The task is to find, among 10 crystals that contain ruthenium, one with a degree of spin polarisation near the Fermi level within 1.0 % of 19.6 %. Each candidate requires a separate AM05 calculation in VASP. The geometries were taken from a prior relaxation with PBE. The following table gives the known mean atomic mass of all candidates.

```
candidate  structure  mean atomic mass (u)
HfRuPb2O6     P4/mmm                    79
SrRuO3        I4/mcm                    47
PdRuGe        P4/nmm                    93
NbRuO4          Cmmm                    43
NiAgRu          Fmm2                    89
Al3CoCuRu       Amm2                    51
TiRuO4          Cmmm                    35
Cr2AuRuO4       C2/m                    58
BaSrRu2O6      Fm-3m                    52
SrRuO3          Imma                    47
```

The choice is guided by earlier results for crystals that contain ruthenium, in which a higher mean atomic mass was mostly accompanied by a lower degree of spin polarisation near the Fermi level. Starting with Cr2AuRuO4, the calculated degree of spin polarisation near the Fermi level is 14.2 %. The result falls short of the target. The next candidate has a lower mean atomic mass: Al3CoCuRu (51 u), giving 8.2 %. For Al3CoCuRu the value departs from the target against the expected trend. Factors other than the mean atomic mass evidently contribute, and the search proceeds. Since the value lies below the target, TiRuO4 is chosen for its lower mean atomic mass of 35 u. It yields 35.9 %. A straight line through the last two results puts the target at a mean atomic mass of about 44 u. Of the crystals left, NbRuO4 comes nearest, with 43 u, and gives 40.5 %. Contrary to the guide, NbRuO4 moves the result away from the target. The mean atomic mass is therefore not the only factor, and the search goes on. Since the value lies above the target, SrRuO3 (I4/mcm) is chosen for its higher mean atomic mass of 47 u. It yields 20.1 %. This is the crystal sought. The search is complete after five runs.